### SiC (zinc blende): adjusting the thickness of a hydrogen-capped film with (110) faces to reach a set band gap

Problem: at which thickness of a hydrogen-capped film with (110) faces does the band gap of SiC (zinc blende) reach 3.13 eV, within 0.06 eV? We answer this with vdW-DF calculations in SIESTA 5.4.2. Before these calculations, all structures were relaxed with a different method, PBE. Calculations are available only at the following settings: 4.6, 9.3, 13.9 and 18.6 Å.

A first calculation at 18.6 Å returns 1.92 eV. Our first choice was an extreme setting, and it produced a value that is too low. Only one side of the range is left to search. Running 9.3 Å gives 2.34 eV. Moving further in the same direction, to 4.6 Å, we obtain 3.09 eV. This is within the tolerance, so the search ends.

Each run described so far appears in the following table, in order of execution.

```
thickness (Å)  band gap (eV)
18.6                    1.92
9.3                     2.34
4.6                     3.09
```